### Setting the strain along [0001] under uniaxial stress for a target minimum direct gap in Si3N4 (P6_3/m)

The task is to find the strain along [0001] under uniaxial stress at which Si3N4 (P6_3/m) has a minimum direct gap of 4.30 eV, within 0.01 eV. Calculations with LDA, run in SIESTA 5.4.2, provide the answer. Before these calculations, the crystal structures were relaxed with PBEsol. The available runs cover -1.5, -1, -0.5 and 0 % and nothing in between.

At 0 %, the first calculation yields 4.22 eV. With the first run at an extreme setting already falling short, the search can move in one direction only. It continues with -0.5 % and obtains 4.30 eV. This lies close enough to the target to end the search.